To find the biaxial strain in the (001) plane that brings the mean nearest-neighbour distance of MnNiP2S6 (C2) to 2.110 Å, within a tolerance of 0.001 Å, a sequence of rev-vdW-DF2 calculations was run with VASP. It should be kept in mind that the available settings are limited to -3.6, -2.4, -1.2 and 0 %.

Starting at 0 %, one obtains 2.135 Å. The result so far was too high, and since stretching a crystal usually moves its atoms apart, the next run used −2.4 %, which gave 2.118 Å. On a linear estimate the target lies at about −3.5 %, and at −3.6 %, the nearest setting available, one obtains 2.110 Å. This lies within the tolerance, and the search ended there.